Crystals of two elements: looking for a chosen elastic constant C12

We look for a crystal with an elastic constant C12 of 67 GPa, give or take 9 GPa, among 11 crystals of two elements. The elastic constant C12 is computed for one candidate after another, with MACE-MPA-0 in MACE. Below is the mean nearest-neighbour distance of each candidate, as found in earlier calculations.

| candidate | structure | mean nearest-neighbour distance (Å) |
|---|---|---|
| NiW3 | Cu3Au type | 2.74 |
| ZrSe2 | fluorite | 2.85 |
| LaSe | rock salt | 3.05 |
| CrRe2 | P-3m1 | 2.65 |
| ScP | rock salt | 2.66 |
| Sb7As | R3m | 2.84 |
| Si9Ge | R3m | 2.37 |
| AsSe | rock salt | 2.80 |
| ZrO2 | P4_2/mnm | 2.13 |
| AuPd | P4/mmm | 2.85 |
| CrC | rock salt | 2.01 |

Among crystals of two elements, a larger mean nearest-neighbour distance has mostly gone with a lower elastic constant C12 in earlier results. We use that to guide the choice.

1. To start, we calculate LaSe and get 20 GPa.
2. That is too low, so a crystal with a smaller mean nearest-neighbour distance is next: ZrSe2, whose mean nearest-neighbour distance is 2.85 Å. It gives 63 GPa.

That matches the target of 67 GPa, and the search ends after two runs.